Selection of a crystal with a given ionisation energy from a set of films with (11-20) faces that contain phosphorus

Calculations with PBEsol in GPAW are used to find, among 15 films with (11-20) faces that contain phosphorus, a crystal whose ionisation energy equals 5.28 eV to within 0.04 eV. Only one candidate is calculated at a time.

The band gap of each candidate, known from earlier calculations, is listed in the following table.

```
candidate,crystal structure,film,band gap (eV)
GaP(11-20),wurtzite,7.7 Å,1.746
In3SbAsP(11-20),P3m1,8.7 Å,0.888
Ga3Sb2P(11-20),P3m1,8.3 Å,0.773
AlInBiP(11-20),R3m,8.6 Å,0.807
InBAsP(11-20),P3m1,7.4 Å,0.705
In2SbP(11-20),R3m,8.7 Å,0.919
InP(11-20),wurtzite,4.1 Å,1.932
Al3AsPN(11-20),P3m1,3.7 Å,1.690
Na4HgP2(11-20),R-3m,5.0 Å,0.809
Zn2Si2Sb2AsP(11-20),–,"8 Å, P at the surface",0.371
B4PN3(11-20),P3m1,6.7 Å,0.879
GaInP2(11-20),R3m,8.0 Å,1.307
In2PN(11-20),P3m1,3.8 Å,1.588
GeSnPCl(11-20),R3m,7.8 Å,0.426
Cd2PI(11-20),R3m,6.5 Å,1.600
```

Candidates were chosen with reference to earlier results for films with (11-20) faces that contain phosphorus, which show that a larger band gap mostly goes with a higher ionisation energy.

Starting with AlInBiP(11-20), a value of 4.73 eV is obtained. A crystal with a larger band gap is required because the result lies below the target. GaInP2(11-20), with a band gap of 1.307 eV, is calculated next and gives 5.29 eV. As this value lies within the tolerance of the target, the search among the crystals was concluded with this candidate.